### Finding the biaxial strain in the (110) plane that gives ZnAl2Se4 (I-42m) a wanted strain normal to the plane

For ZnAl2Se4 (I-42m), we search for the biaxial strain in the (110) plane that yields a strain normal to the plane of 0.42 %, allowing a deviation of 0.08 %. Each trial is a calculation with PET-MAD-S 1.6+D3(BJ) in UPET. The calculations, however, can only be carried out at -2, -1, +1 and +2 %, and at no other settings.

At +1 %, the initial run gives a value of −0.41 %. The result up to this point is too low. It is known that a crystal that is stretched in a plane usually gets thinner across it, so the setting has to be shifted accordingly, and with −2 % the calculation gives 0.84 %. From the last two points, a straight line hits the target at about −1.0 %. Running at −1 %, as close as the settings allow, yields 0.38 %. The result is close enough to the target value of 0.42 % to fall within the tolerance, and the search is complete after three runs.